# A target density of states near the Fermi level among crystals of space group Pmc2_1

The task is to identify which of 10 crystals of space group Pmc2_1 reaches a density of states near the Fermi level of 0.87 states/eV per atom within 0.02 states/eV per atom. Calculations with PBE in SIESTA treat one candidate at a time. For each candidate, the mean nearest-neighbour distance is known from earlier calculations and is given below.

```
candidate,mean nearest-neighbour distance (Å)
ZrTiSi2,2.5525
Pt2SiSn,2.4638
ZrVSi2,2.5119
TiPtSiGe,2.5344
Pt2SiGe,2.4651
YScCoNi,2.5798
CoPtSi2,2.3167
Pt2SiPb,2.5247
NiIrSi2,2.3497
YTiCoNi,2.5064
```

Earlier results for crystals of space group Pmc2_1 show that those with a larger mean nearest-neighbour distance mostly have a higher density of states near the Fermi level. This guides the choice of candidates.

Starting with TiPtSiGe, the density of states near the Fermi level is found to be 0.66 states/eV per atom.

The result lies below the target. The search therefore moves to YScCoNi, whose mean nearest-neighbour distance is larger at 2.5798 Å, and obtains 0.86 states/eV per atom.

This crystal matches the target 0.87 states/eV per atom, so the search stops here after two runs.